# Target mean nearest-neighbour distance for HfTiS2O2 (Cmmm): search over pressure

The search looks for the pressure that brings the mean nearest-neighbour distance of HfTiS2O2 (Cmmm) to 2.090 Å within 0.004 Å, using PBEsol calculations in Quantum ESPRESSO. Only the settings 0, 4, 8, 12 and 16 GPa are available for runs.

The search starts at 0 GPa with a result of 2.159 Å. The current value is too high. Since pressure usually brings the atoms closer together, the next run uses 8 GPa, which gives 2.119 Å. A straight line through the last two runs reaches the target at about 13.8 GPa. The nearest available setting, 12 GPa, gives 2.103 Å. The linear estimate from the last two runs is about 15.3 GPa. The next run uses the nearest available setting, 16 GPa, and gives 2.088 Å. This is within the tolerance, so the search ends.